Calculations with PET-OMat-S in UPET 0.3.1 locate the pressure that brings the lattice parameter a of MgO (rock salt) to 4.231 Å, within 0.003 Å. The runs are restricted to 0, 1.5, 3, 4.5 and 6 GPa.

Run one, at 6 GPa, gives 4.204 Å. With the current value too low, the search moves to 4.5 GPa, because pressure usually shortens the lattice parameters. This setting gives 4.217 Å. A linear estimate places the target at about 2.9 GPa. The run at the nearest setting, 3 GPa, yields 4.230 Å. This is within the tolerance of the target, and the search ends.